Selection of a crystal with a given effective electron mass from crystals that contain zirconium

The question is which of 12 crystals that contain zirconium has an effective electron mass of 0.472 mₑ, within 0.010 mₑ. The effective electron mass is calculated for one candidate at a time with PBE in GPAW. For reference, band gap is listed below for all candidates, taken from calculations made earlier.

| candidate | band gap (eV) |
|---|---|
| ZrWO5 (I4mm) | 1.4 |
| ZrSi5C6 (R3) | 1.1 |
| ZrGeO3 (Amm2) | 2.5 |
| Ba3Zr2HfO9 (P-3m1) | 3.3 |
| ZrO2 (fluorite) | 3.3 |
| ZrSiO4 (P321) | 4.7 |
| Zr2HfSiO8 (Amm2) | 3.5 |
| Mg4ZrSiO8 (C2/m) | 3.2 |
| ZrHfGe2O8 (Cmm2) | 2.3 |
| Zr3Si2GeN8 (C2) | 1.7 |
| Zr2Si2GeSnN8 (Pm) | 1.9 |
| BaSrZr2O6 (I-42m) | 3.5 |

Previous calculations on crystals that contain zirconium mostly show a larger effective electron mass for those with a larger band gap. The search was guided accordingly.

A first calculation for Ba3Zr2HfO9 yields 0.499 mₑ. The value lies above the target, and a candidate with a smaller band gap is taken: Mg4ZrSiO8 (3.2 eV), which gives 0.471 mₑ. The search is complete at this point. The crystal sought is this one, found after two runs.